VBiC2 (single layer): adjusting the share of Bi replaced by P to match a given lattice parameter a

Let us find the share of Bi replaced by P at which VBiC2 (single layer) reaches a lattice parameter a of 3.22 Å, to within 0.02 Å. We try settings one at a time, calculating each with GPAW at the PBEsol level. Only the settings 0, 33.3, 66.7 and 100 % are open to us, so we work with these.

We start at 0 %. The result is 3.33 Å. We began at one end of the range and got a value above the target. The search can only continue in one direction now. Trying 66.7 % gives 3.11 Å. The last two runs define a straight line that meets the target at around 33 %. At 33.3 %, the closest setting, we get 3.23 Å. That is close enough to the target of 3.22 Å, and we can stop.